Using PET-OMat-S+D3(BJ) in UPET 0.3.1, candidates among 8 crystals of three elements are calculated one by one until one has an estimated Vickers hardness within 0.10 GPa of 6.00 GPa. Earlier calculations give the following values of bulk modulus for the candidates.

| candidate | structure | bulk modulus (GPa) |
|---|---|---|
| In5AsP4 | Imm2 | 61.8 |
| Ga5AsP4 | I-4 | 78.0 |
| In5AsP4 | I-4 | 61.7 |
| GaInP2 | P3m1 | 70.6 |
| In8As7P | R3 | 54.5 |
| In3AsP2 | Pmm2 | 60.7 |
| Al5AsP4 | I-4 | 84.9 |
| B6Sb5P | P31m | 112.2 |

Guide for the choice: in earlier results for crystals of three elements, the estimated Vickers hardness is mostly higher where the bulk modulus is higher. For In3AsP2, the first candidate, the calculation gives 4.30 GPa. That is too low, so a crystal with a higher bulk modulus comes next: GaInP2, with a bulk modulus of 70.6 GPa. It gives 5.60 GPa. A straight line through the last two results puts the target at a bulk modulus of about 73.6 GPa. Of the crystals left, Ga5AsP4 comes nearest (78.0 GPa) and gives 7.26 GPa. Result: no crystal found. From the results so far and the rule that guided the search, the wanted crystal should have a bulk modulus between 70.6 GPa and 78.0 GPa, yet none of the untried candidates falls in that range. The closest result was that of GaInP2, with 5.60 GPa.